Calculations with r2SCAN+rVV10 in VASP 6.6.1 are used to find the biaxial strain in the (0001) plane at which the maximum zone-centre phonon frequency without LO shift of Sb2TeSe2 (R-3m) equals 193.48 cm⁻¹ to within 1.00 cm⁻¹. Calculations are restricted to the settings -2, -1, 0, +1 and +2 %.

The initial calculation is made at 0 % and returns 196.15 cm⁻¹. The result lies above the target. A second run at +2 % is made to find the direction and yields 186.06 cm⁻¹. Since the target falls between the values at 0 % and +2 %, +1 % is run next. Result: 191.01 cm⁻¹. The search stops here without a result inside the tolerance. The target, 193.48 cm⁻¹, falls between the values from the neighbouring settings 0 % and +1 %. Setting +1 % gives the closest value, 191.01 cm⁻¹. By linear interpolation, the target would be reached at about +0.5 %.

The runs described above are listed below in the order in which they were carried out.

```
strain (%)  max. phonon at Γ, no LO shift (cm⁻¹)
0                                         196.15
2                                         186.06
1                                         191.01
```